At which biaxial strain in the (0001) plane does the volume per atom of Ga6AsN5 (P31m) come to 13.17 Å³, within 0.03 Å³? This is determined by calculations with PBE in VASP 6.6.1. Runs can only be made at the following settings: -0.8, 0, +0.8 and +1.6 %.

Run 1 at 0 %: 13.33 Å³. The result so far is too high, and stretching a crystal usually gives it more volume. On that basis the search continues with -0.8 %, which returns 13.16 Å³.

The search ends here, since the result is close enough to the target. Total: two runs. From the runs, the setting for exactly 13.17 Å³ is estimated by interpolation at about -0.753 %.